# Searching films with (001) faces that contain molybdenum for a wanted density of states near the Fermi level

I am looking for a crystal among 15 films with (001) faces that contain molybdenum whose density of states near the Fermi level is 1.562 states/eV per atom, within 0.030 states/eV per atom. Each candidate is calculated in turn with PBEsol in VASP 6.6.1. For each candidate, the table below lists the mean nearest-neighbour distance from earlier calculations.

```
candidate       crystal structure                     film  mean nearest-neighbour distance (Å)
W7Mo2(001)                      –  14 Å, Mo at the surface                               2.6837
Pd2Pt4Mo3(001)                  –  12 Å, Pd at the surface                               2.6952
Al12Mo(001)                  Im-3                    7.5 Å                               2.6730
TiMo2(001)                   Fmmm                   13.1 Å                               2.6283
MoB(001)                     Cmcm                   10.7 Å                               2.0428
WMo2Si6(001)                 Immm                   19.2 Å                               2.5699
TiWMoSi6(001)                   –  10 Å, Ti at the surface                               2.5738
FeCoMoB4(001)                   –  12 Å, Fe at the surface                               1.9331
Ni2Pt4Mo3(001)                  –  12 Å, Ni at the surface                               2.6038
Fe2MoB4(001)                 Immm                   18.8 Å                               1.9340
AlMoB(001)                   Cmcm                    4.6 Å                               2.1328
CoNiMoB4(001)                   –  12 Å, Ni at the surface                               1.9200
TaW2Mo(001)                  C2/c                    9.0 Å                               2.6767
ZrMoC2(001)                     –   9 Å, Mo at the surface                               2.1109
NbWMo(001)                      –  10 Å, Mo at the surface                               2.6985
```

The choice is guided by earlier results for films with (001) faces that contain molybdenum. In these, crystals with a larger mean nearest-neighbour distance mostly also have a higher density of states near the Fermi level.

The calculation for W7Mo2(001), the first candidate, gives 0.678 states/eV per atom. Since the value is too low, a larger mean nearest-neighbour distance is needed. NbWMo(001) has 2.6985 Å and gives 1.556 states/eV per atom. This is the crystal that was looked for, so the search ends here.